Using RPBE in VASP 6.6.1, we calculate the formation energy of 8 crystals that contain ruthenium one at a time until we find one that reaches -0.290 eV/atom within 0.060 eV/atom. The following table summarises the mean nearest-neighbour distance for all candidates, as obtained in earlier calculations.

| candidate | mean nearest-neighbour distance (Å) |
|---|---|
| Ti2FeRuO6 (R3) | 1.9665 |
| Co2Ni2Pt3Ru (P4mm) | 2.6326 |
| GaRu (CsCl type) | 2.6415 |
| HfRuSn2O6 (P4/mmm) | 2.1812 |
| TaAgRu2 (Heusler) | 2.7457 |
| AlCu2Ru (F-43m) | 2.5844 |
| Ni2Pt2RuSi4 (P3m1) | 2.3760 |
| Nb4Ru2CN (P-3m1) | 2.3411 |

Earlier results for crystals that contain ruthenium show that those with a larger mean nearest-neighbour distance mostly have a higher formation energy, and this guides our choice among the candidates.

The search opens with Co2Ni2Pt3Ru, whose calculated formation energy is -0.036 eV/atom. As the last result is too high, we pick Ni2Pt2RuSi4, whose mean nearest-neighbour distance of 2.3760 Å is smaller, and find -0.254 eV/atom. With this result inside the tolerance, we have found the crystal we were looking for.